## Setting the strain along [1-100] under uniaxial stress for a given volume per atom of BaSi2 (CdI2 type)

The volume per atom of BaSi2 (CdI2 type) is to be brought to 25.63 Å³, within 0.02 Å³, by choice of the strain along [1-100] under uniaxial stress. Runs at several settings are calculated with r2SCAN in GPAW. Runs may be carried out at -3, -2, -1 and 0 %, and at no other settings.

A starting run at -2 % yields 25.53 Å³. Because stretching a crystal usually gives it more volume, a value that is too low indicates on which side the next setting should lie. The setting 0 % was taken and yielded 25.74 Å³. A straight line through the last two runs reaches the target at about -1.0 %. The nearest available setting, -1 %, gives 25.63 Å³. The result lies close enough to the target, and no further runs are needed. In total, three runs were made.